### A worked search: the surface energy of films that contain silver

In this example we had 12 films that contain silver and wanted to find one with a surface energy of 0.399 J/m², within 0.040 J/m². We calculated the surface energy with r2SCAN in the unnamed code, one candidate at a time. Before starting, we collected the mean nearest-neighbour distance of every candidate from earlier calculations, as shown in the following table.

```
candidate	crystal structure	film	mean nearest-neighbour distance (Å)
Ag2SnTe2Se(010)	Cmc2_1	13.4 Å	2.67
Ag2SiTe3(010)	Cmc2_1	7.6 Å	2.56
Th2Ag(101)	I4/mcm	11.3 Å	3.09
Al2CuAgTe4(100)	I-42m	9.1 Å	2.56
Mg2ZnAg(110)	Heusler	7.0 Å	2.82
AlAg8(001)	I4/mmm	4.1 Å	2.77
AgSnBi(11-20)	R-3m	4.5 Å	2.83
InNiAg(100)	I4mm	6.3 Å	2.59
Ca3Ag3SbAs2(10-10)	P-62m	6.2 Å	2.75
Ti3Ag(111)	Cu3Au type	9.3 Å	2.83
ZrAg5(110)	P4/mmm	4.1 Å	2.85
CuAgSn(001)	I4/mmm	6.4 Å	2.68
```

Our choice was guided by earlier results for films that contain silver. In those, a larger mean nearest-neighbour distance had mostly come with a higher surface energy. We began with Ag2SnTe2Se(010) and obtained a surface energy of 0.140 J/m². The last value was too low, so we looked for a larger mean nearest-neighbour distance. With 2.77 Å, AlAg8(001) fit, and it gave 1.042 J/m². A straight line through the last two results gave about 2.70 Å for the mean nearest-neighbour distance we needed. The closest candidate still available was CuAgSn(001), at 2.68 Å, and it gave 0.462 J/m². At this point the search stopped without a match. Based on the results so far and the rule that guided the search, the crystal we wanted should have had a mean nearest-neighbour distance between 2.67 Å and 2.68 Å, but none of the untried candidates fell in that range. The closest result came from CuAgSn(001), with 0.462 J/m².